Our goal is a crystal with a mean nearest-neighbour distance of 2.1651 Å, within 0.0300 Å, chosen from 12 crystals that contain lanthanum. The calculations use MACE-MPA-0 in MACE 0.3.16, and we run them for one candidate at a time.

Before we start, it helps to look at the known mean atomic mass of each candidate, listed below.

```
candidate              mean atomic mass (u)
LaNbGe2O8 (I-4m2)                        42
La2GaAgAu4 (R-3m)                       155
LaRu2BiO6 (R32)                          65
LaTiSO2 (P4/mmm)                         50
La2AlFeO6 (Fm-3m)                        46
LaFe4Sb12 (Im-3)                        107
La2Ti3ZnO10 (I-4m2)                      40
LaClO (P4/nmm)                           63
LaMnSi2 (Cmcm)                           63
Li2La2Si3O10 (I4/mmm)                    32
LaNbPb2O6 (P4/mmm)                       74
La2FeSnS6 (Fm-3m)                        64
```

Earlier calculations on crystals that contain lanthanum show a trend that guides our choice: crystals of this kind with a higher mean atomic mass mostly have a larger mean nearest-neighbour distance. First we take LaMnSi2, for which the mean nearest-neighbour distance is 2.5804 Å. Since the value exceeds the target, the next candidate should have a lower mean atomic mass. The calculation for Li2La2Si3O10, whose mean atomic mass is 32 u, gives 1.8559 Å. Joining the last two results with a straight line points to a mean atomic mass near 45 u. We choose La2AlFeO6, whose mean atomic mass of 46 u is closest, and get 2.0736 Å. The last two results define a straight line, and that line meets the target at a mean atomic mass of about 52 u. Of the remaining candidates, LaTiSO2, with 50 u, is the best match. It gives 2.2350 Å. Here the search stops without a result. If we follow the rule that guided it and look at the values gathered so far, the mean atomic mass we are after should be between 46 u and 50 u. No untried candidate sits inside those bounds. Of all the crystals we computed in four runs, LaTiSO2 came closest, with a value of 2.2350 Å.